**Which of the crystals that contain magnesium has the wanted minimum direct gap**

Calculations in GPAW 26.7.0 with PBE0@PBE give the minimum direct gap of one candidate at a time. The search covers 12 crystals that contain magnesium. The target is 4.1 eV, within 0.1 eV. All structures come from an earlier relaxation with PBEsol.

The table lists the known mean atomic mass of each candidate:

\begin{tabular}{lr}
\hline
candidate & mean atomic mass (u) \\
\hline
MgTaNbO6 (P-42\_1m) & 43.79 \\
CsKMgS2 (P-4m2) & 52.09 \\
MgZn3O4 (Amm2) & 35.56 \\
MgSnO2 (P2\_1/m) & 43.75 \\
MgAl4GeN6 (Cm) & 24.08 \\
MgSiO3 (R32) & 20.08 \\
MgGa2O4 (Imma) & 32.54 \\
MgAg2GeS4 (I-4) & 55.11 \\
Mg2SeS (P3m1) & 39.91 \\
MgZn4S5 (I-4) & 44.61 \\
MgZn2Cd3Te6 (P3m1) & 104.82 \\
Mg3Zn2O5 (Immm) & 28.37 \\
\hline
\end{tabular}

For crystals that contain magnesium, earlier results help. When the mean atomic mass is higher, the minimum direct gap is mostly smaller. The choice follows this trend.

First up: Mg2SeS, with a minimum direct gap of 4.5 eV. Too high. We move to a higher mean atomic mass and pick MgTaNbO6 (43.79 u). The result is 5.1 eV. This goes against the rule of thumb. MgTaNbO6 moved the result away from the target. Other factors matter besides mean atomic mass. The search continues. Being above the target, this result points to a higher mean atomic mass. MgAg2GeS4, with 55.11 u, was therefore calculated next and gives 3.0 eV. Linear estimate: mean atomic mass near 49.18 u. Of the remaining crystals, CsKMgS2 is closest (52.09 u). The calculation gives 4.1 eV. This is within the tolerance. It is the crystal we were looking for.